Screening of crystals that contain sulfur for a target Young's modulus

We sought, among 15 crystals that contain sulfur, a crystal with a Young's modulus of 112 GPa, within 3 GPa. The Young's modulus was calculated for one candidate at a time with PET-OMat-S in UPET. The table below gives the volume per atom of each candidate, taken from earlier calculations.

| candidate | volume per atom (Å³) |
|---|---|
| ZnCu3Se3S (Pm) | 20.53 |
| NaNbS2 (P6_3/mmc) | 18.24 |
| Ti2GaSeS2 (C2) | 17.07 |
| Hg4TeSeS2 (Pmm2) | 30.29 |
| InCuTeS (I2_12_12_1) | 26.17 |
| Nb2InAsS4 (P-3m1) | 20.46 |
| NiAuS2 (R-3m) | 17.75 |
| NaNbSO2 (P4/mmm) | 15.90 |
| Mg2Zn4Te3S3 (P3m1) | 25.88 |
| Zn3PbTe2SeS (Cm) | 28.21 |
| Sn8Te4SeS3 (R-3m) | 29.09 |
| Sn4TeSe2S (C2/m) | 28.23 |
| LiYS2 (I-42d) | 25.74 |
| Ag4Bi4Se7S (R3m) | 24.92 |
| MgCdSeS (Pmm2) | 26.41 |

Among crystals that contain sulfur, a larger volume per atom has in earlier results mostly gone with a lower Young's modulus. The selection of candidates was guided accordingly.

The first calculation, for ZnCu3Se3S, yields a Young's modulus of 38 GPa. The result is under the target, so we moved to NaNbSO2, a crystal with a smaller volume per atom (15.90 Å³). Its value is 187 GPa. Joining the last two points by a straight line suggests a volume per atom of roughly 18.23 Å³. We therefore calculated NaNbS2 (18.24 Å³), the closest of those left, obtaining 113 GPa. This is the crystal sought, identified after three runs.